## Searching among crystals of space group R3m for a target elastic constant C12

Using PET-MAD-S 1.6 in UPET, we calculate the elastic constant C12 of 11 crystals of space group R3m one by one until a value of 45.7 GPa, within 1.0 GPa, is found.

Values of the mean nearest-neighbour distance are already available for all candidates from earlier calculations and are summarized in the following table.

| candidate | mean nearest-neighbour distance (Å) |
|---|---|
| WMoC | 2.1391 |
| K2Ga3Cd3 | 2.9553 |
| Cd2Sn2Se3S | 2.8558 |
| Hf4SeS7 | 2.5587 |
| Ge4Pb7C3 | 2.4975 |
| MgSnCS | 2.2187 |
| Al7As5P2 | 2.4207 |
| MgSnBi2 | 2.8685 |
| Al5Sb3P2 | 2.4965 |
| Ga5As2P2N | 2.2618 |
| Au4PbP10 | 2.2909 |

In crystals of space group R3m, as earlier results show, those with a larger mean nearest-neighbour distance mostly have a lower elastic constant C12. The search is directed accordingly. A first calculation for Au4PbP10 yields 43.7 GPa. This is too low, so a crystal with a smaller mean nearest-neighbour distance comes next: MgSnCS, whose mean nearest-neighbour distance is 2.2187 Å. It gives 45.6 GPa. No further crystals need to be examined, since this one meets the target within the tolerance.